For Ni3PtSi3Ge (Pm), the strain along [100] under uniaxial stress was sought at which the transverse strain equals −0.8 %, within 0.1 %. The answer was obtained from PBEsol calculations in Quantum ESPRESSO. Only -3, -1.5, +1.5 and +3 % are available as settings for these runs.

A first run was made at −1.5 % and gave 0.5 %. It is known that a crystal that is stretched in one direction usually shrinks across it. With the current value too high, the search was therefore moved to +3 %, where −1.0 % was found. The results at −1.5 % and +3 % lie on either side of the target. A run at +1.5 %, in between, gave −0.5 %. The target of −0.8 % could not be met within the tolerance. It falls between the results for +1.5 % and +3 %, two neighbouring settings, and of these +3 % is closer, with −1.0 %. Interpolating linearly between the two results places the target at about +2.4 %.